## Determination of the strain along [010] under uniaxial stress at which CaHfPd4P4 (C2/m) attains a specified volume per atom

The strain along [010] under uniaxial stress at which the volume per atom of CaHfPd4P4 (C2/m) reaches 16.161 Å³, within 0.010 Å³, is sought. It is determined by calculations with MACE-MPA-0 in MACE. No settings other than -2, -1, 0, +1 and +2 % are available for runs.

The initial run is carried out at +1 % and gives 16.314 Å³. Because stretching a crystal usually gives it more volume, a value that is too high indicates on which side the search should continue. Accordingly, 0 % is tried next, and 16.261 Å³ is obtained. A linear estimate from the last two results places the target near -1.9 %. The closest setting available is -2 %, which yields 16.158 Å³. The result agrees with the target, 16.161 Å³, to within the tolerance. The search is therefore stopped.